Finding the crystal among crystals of space group R32 with the wanted volume per atom

We have 13 crystals of space group R32 and want one whose volume per atom is 18.796 Å³, give or take 0.300 Å³. The volume per atom is calculated with PET-OMat-S in UPET 0.3.1, one candidate at a time. Below is the mean atomic mass for every candidate, known before the search starts.

\begin{tabular}{lr}
\hline
candidate & mean atomic mass (u) \\
\hline
LiNb2AgO6 & 39.66 \\
Ti3Al2W3 & 93.64 \\
Ta3Nb3Sb2 & 133.14 \\
SrHfFe2O6 & 47.38 \\
Cr3Mo3Ge2 & 73.64 \\
BaHfTi2O6 & 50.75 \\
Cr3Mo3Sn2 & 85.16 \\
SrZrAl2O6 & 32.88 \\
CrGaO3 & 33.94 \\
SrTiIn2O6 & 46.11 \\
V2Al3As3 & 50.95 \\
Au5Sb & 184.44 \\
SrSc2NbO6 & 36.64 \\
\hline
\end{tabular}

Earlier results for crystals of space group R32 show that those with a higher mean atomic mass mostly have a larger volume per atom. We use this to guide the choice.

Our first calculation, for Au5Sb, gives 19.170 Å³. That is too high, so we moved to a crystal with a lower mean atomic mass: Ti3Al2W3, at 93.64 u. It gives 15.945 Å³. The result is below the target, so the next pick has a higher mean atomic mass. That is Ta3Nb3Sb2, with 133.14 u, and it gives 18.796 Å³. So this is the crystal we were looking for, and the search ends after three runs.